A search through crystals of space group I4/mmm for a wanted value of density

Problem: among 10 crystals of space group I4/mmm, find one with a density within 0.40 g/cm³ of 16.99 g/cm³. Method: PET-OMat-S, in UPET, calculating one candidate after another. To guide the search, we use the mean atomic mass of each candidate, which is already available:

```
candidate,mean atomic mass (u)
SnPb6Se7,136.76
VAg8,101.54
Co2PtMo,102.22
HfCr2N3,54.08
NbW4,165.65
Co2NiPt5,143.99
CaFe2P2,42.74
BSb,66.28
Cd3TeSe2,103.80
NiAuSn,124.79
```

We can be guided by a trend seen before in crystals of space group I4/mmm: those with a higher mean atomic mass mostly have a higher density.

The first candidate is VAg8, and its density comes out as 9.54 g/cm³. We are below the target, so we move to NbW4, with a higher mean atomic mass of 165.65 u. Its result is 16.63 g/cm³. This is the crystal we were looking for, so the search ends after two runs.